Tuning the density of WMo3S8 (Imm2) by biaxial strain in the (010) plane

The biaxial strain in the (010) plane that brings the density of WMo3S8 (Imm2) to 5.927 g/cm³ ± 0.020 g/cm³ is sought, using PBE+D3(BJ) in VASP 6.6.1. Runs are possible only at -1.2, 0, +1.2 and +2.4 %.

The first run, at +1.2 %, gives 5.706 g/cm³. Stretching a crystal usually lowers its density. As the value is too low, −1.2 % is the next setting to try. It gives 5.939 g/cm³.

The result lies within the tolerance, and no further runs are needed. Between the runs, interpolation gives about −1.08 % for exactly 5.927 g/cm³.